The Poisson's ratio of LiH (rock salt) should come to 0.07, within 0.01. Runs with PBEsol in Quantum ESPRESSO search for the share of Li replaced by Na that gives it. We can run at 0, 25, 75 and 100 % only.

First run at 75 %: 0.16. The result is too high. To find the direction, a second run is made at 0 %, which gives 0.07. This meets the target of 0.07 within tolerance, and no further runs are needed.